## Looking among crystals with the half-Heusler structure for one with the wanted lattice parameter a

We want to find, among 11 crystals with the half-Heusler structure, one with a lattice parameter a of 4.8829 Å, give or take 0.0400 Å. I calculate the lattice parameter a with PBEsol in VASP 6.6.1 for one candidate after the other. Below, each candidate is listed with its mean atomic mass, which was known beforehand.

```json
[
  {"candidate": "ZnAlCo", "mean atomic mass (u)": 50.43},
  {"candidate": "CoPtSi", "mean atomic mass (u)": 94.03},
  {"candidate": "CdHF", "mean atomic mass (u)": 44.14},
  {"candidate": "NaZnP", "mean atomic mass (u)": 39.78},
  {"candidate": "LiInC", "mean atomic mass (u)": 44.59},
  {"candidate": "LiPtSi", "mean atomic mass (u)": 76.70},
  {"candidate": "HfCoSi", "mean atomic mass (u)": 88.50},
  {"candidate": "YNiSb", "mean atomic mass (u)": 89.79},
  {"candidate": "PdMoSi", "mean atomic mass (u)": 76.82},
  {"candidate": "MgHF", "mean atomic mass (u)": 14.77},
  {"candidate": "YAuSn", "mean atomic mass (u)": 134.86}
]
```

In earlier results for crystals with the half-Heusler structure, the ones with a higher mean atomic mass were mostly also the ones with a larger lattice parameter a, and that guided the order of the search. Starting with YNiSb, the result was 6.2706 Å. The value is too high, so the next choice was MgHF, whose mean atomic mass is lower at 14.77 u. It came out at 4.8591 Å. Since that is close enough to 4.8829 Å, this crystal is the one the search was meant to find, and the search ends after two runs.